### Search for a given band gap among crystals with the rock-salt structure

Among 11 crystals with the rock-salt structure, one is sought whose band gap equals 8.52 eV, to within 0.20 eV. Candidates are calculated one after another with HSE06, using Quantum ESPRESSO. The atomic positions and cell shapes were taken from earlier relaxations carried out with r2SCAN.

The mean atomic mass of each candidate is already known and is listed in the following table.

```
candidate  mean atomic mass (u)
CaO                       28.04
NaBr                      51.45
AlN                       20.49
CsI                      129.91
NaCl                      29.22
LiBr                      43.42
BaO                       76.66
CsF                       75.95
NaF                       20.99
NaI                       74.95
LiF                       12.97
```

In crystals with the rock-salt structure, a higher mean atomic mass has usually been associated with a smaller band gap. This observation, limited to crystals with the rock-salt structure, guides the order in which candidates are examined.

1. The first calculation concerns NaBr and yields a band gap of 5.27 eV.
2. This result is too low, so a crystal with a lower mean atomic mass is taken next: LiF, whose mean atomic mass is 12.97 u. It gives 11.61 eV.
3. The last two results, taken along a straight line, suggest a mean atomic mass near 31.72 u. Among those not yet calculated, NaCl comes closest at 29.22 u. Its result is 6.57 eV.
4. Joining the last two results by a straight line indicates a mean atomic mass of roughly 22.93 u for the target. The nearest remaining candidate is NaF (20.99 u), which gives 8.66 eV.

This crystal is therefore the one sought, and the search concludes.